Using CHGNet 0.3.0 in the chgnet package, candidates from 17 crystals that contain indium are calculated in turn to find a volume per atom of 10.1 Å³, within 0.7 Å³.

Each candidate is listed with its mean atomic mass, which is already known.

```
candidate	structure	mean atomic mass (u)
In2CdTe4	I-4	121.78
GaIn3N4	Cm	58.78
InCd	WC type	113.61
YAl2InAs4	P4/mmm	69.67
ZnIn	WC type	90.10
Al3In2N5	R-3m	38.06
AlIn3N4	R3m	53.43
GaInSbAs	P3m1	95.31
In7Ni4Sb	R3m	96.69
AlInP2	R3m	50.94
CrIn2F4	I4/mmm	51.09
AlGaIn2N4	Pm	47.80
InCoF4	P-43m	41.62
AlGaIn2P4	Cm	56.28
Al3InP4	R3m	39.96
SrIn2As2	P6_3/mmc	93.42
InN	zinc blende	64.41
```

Earlier results for crystals that contain indium show that those with a higher mean atomic mass mostly have a larger volume per atom. This guides the choice.

A first calculation for In2CdTe4 gives 39.1 Å³. The value lies above the target. A lower mean atomic mass is called for, and Al3In2N5, at 38.06 u, gives 10.3 Å³. That matches the target of 10.1 Å³ within the tolerance. Search done after two runs.